The aim is a change in volume per atom of 1.2 %, within 0.3 %, among 10 selenium-doped crystals. Each candidate gets its own r2SCAN+D3(BJ) calculation in the unnamed code.

Known distances to the site's neighbours of the candidates, taken from earlier calculations:

```
candidate  crystal structure                      defect  mean distance to neighbours (Å)
GaB5As6                   Cm  Se-doped, cell of 36 atoms                            2.136
ZnSnP2                 I-42d  Se-doped, cell of 40 atoms                            2.542
GeO2                P4_2/mnm  Se-doped, cell of 48 atoms                            1.990
NbGaO4                  C2/m  Se-doped, cell of 36 atoms                            2.358
Hf3Te2                I4/mmm  Se-doped, cell of 25 atoms                            2.756
Ga6PN5                    Cm  Se-doped, cell of 24 atoms                            2.399
GeN2                    Pa-3  Se-doped, cell of 24 atoms                            1.772
Li7TaO6                   R3  Se-doped, cell of 56 atoms                            2.374
AlGaPN                   R3m  Se-doped, cell of 28 atoms                            2.404
MgAl2O4                 Cmcm  Se-doped, cell of 70 atoms                            2.256
```

Among selenium-doped crystals, a larger distance to the site's neighbours has mostly gone with a smaller change in volume per atom in earlier results, so the choice is made with that in mind.

The search starts with Se-doped Ga6PN5, whose change in volume per atom comes out at 6.6 %. With the value too high, Se-doped Hf3Te2 comes next for its larger distance to the site's neighbours of 2.756 Å, and it gives -1.1 %. A linear estimate from the last two results places the target near a distance to the site's neighbours of 2.649 Å. The closest remaining candidate is Se-doped ZnSnP2 (2.542 Å), which gives 0.0 %. The result lies below the target, so the search moves to a smaller distance to the site's neighbours. Se-doped AlGaPN, at 2.404 Å, gives 1.8 %. Search closed without a result. The target was 1.2 %, and from the completed runs and the search rule the distance to the site's neighbours needed falls between 2.404 Å and 2.542 Å. For the candidates still untried, every distance to the site's neighbours lies outside that range. Se-doped AlGaPN's result of 1.8 % came closest.